Which of 14 crystals that contain boron has an elastic constant C12 of 50.87 GPa, within 6.00 GPa? Candidates are calculated one at a time, using GFN1-xTB in tblite 0.8.0.

Earlier calculations supply the mean nearest-neighbour distance for each candidate. The table below gives them.

```
candidate	structure	mean nearest-neighbour distance (Å)
B4PN3	P-43m	1.67
B4AsP3	I-42m	1.99
Ga4BAs5	R3m	2.36
B5P4N	R3m	1.86
AlB3AsP3	P3m1	2.06
BN	P-6m2	1.45
BN	zinc blende	1.56
AlB5P6	P-6m2	1.99
BAs	wurtzite	2.04
B4AsP3	R3m	1.99
B3P2N	P3m1	1.79
BAs	P-6m2	1.93
Al3BAs2P2	P3m1	2.26
BP	P-6m2	1.86
```

Earlier results for crystals that contain boron show a trend. Those with a larger mean nearest-neighbour distance mostly have a lower elastic constant C12. This guides the choice.

The opening candidate, B4PN3, yields 169.91 GPa. The result is too high. Next is AlB3AsP3, with a larger mean nearest-neighbour distance (2.06 Å). It gives 56.12 GPa. This is the crystal sought. The search ends.